The search concerns Nb2PdSe3S3 (single layer) and asks which biaxial strain in its plane brings its mean nearest-neighbour distance to 2.465 Å, within 0.002 Å. The answer is obtained from PET-OMat-S calculations in UPET 0.3.1. Calculations are available only at 0, +1.2, +2.4 and +4.8 %.

Starting at 0 %, the calculation gives 2.458 Å. Stretching a crystal usually moves its atoms apart, as is known. As the value so far is too low, the search continues with +2.4 %, which produces 2.475 Å. A linear estimate from the last two runs places the target at about +1.0 %. The run is made at +1.2 %, the nearest available setting, and gives 2.466 Å. This lies within the tolerance, and no further runs are required.